The pressure at which the mean nearest-neighbour distance of ScAl3N4 (Pm-3m) reaches 2.085 Å, within 0.002 Å, was determined by calculations with PW91 in VASP. Calculations are restricted to the settings 0, 4, 8 and 12 GPa, and no others can be run.

First, a run at 0 GPa was made, giving 2.109 Å. It is known that pressure usually brings the atoms closer together. With the current value too high, the search was therefore moved to 4 GPa, where 2.097 Å was found. The last two runs, joined by a straight line, reach the target at about 8.0 GPa. The run at 8 GPa, the nearest available setting, gave 2.086 Å. This agrees with the target of 2.085 Å within the tolerance. In total, three runs were made.